The target is a lattice parameter c of 7.45 Å for In2SbP (P3m1), within 0.01 Å. We calculate with PBE in the unnamed code to locate the share of P replaced by As that gives it. Runs are available at 0, 33.3, 66.7 and 100 % and at no other setting.

Our first run uses 33.3 % and returns 7.37 Å. Too low so far. Lacking a direction from a single run, we calculate at 100 % and obtain 7.45 Å. With this the search reaches 7.45 Å within the tolerance and stops.